# Finding the biaxial strain in the (0001) plane at which TlBiSe2 (R-3m) reaches a given strain normal to the plane

The task is to determine at which biaxial strain in the (0001) plane the strain normal to the plane of TlBiSe2 (R-3m) comes to 1.4 % within 0.3 %. Each run is a PET-OMAD-S calculation in UPET. We are restricted to the settings -2.4, -1.2, +1.2 and +2.4 %, and no other runs can be performed.

We begin at +2.4 % and obtain -3.1 %.

So far the value is too low. Since a crystal that is stretched in a plane usually gets thinner across it, the next setting should lie on the side that corrects this, and we therefore try -1.2 %, which gives 1.5 %.

The result lies within the tolerance, and the search for 1.4 % is complete after two runs.

An interpolation between the runs places the exact value of 1.4 % at about -1.12 %.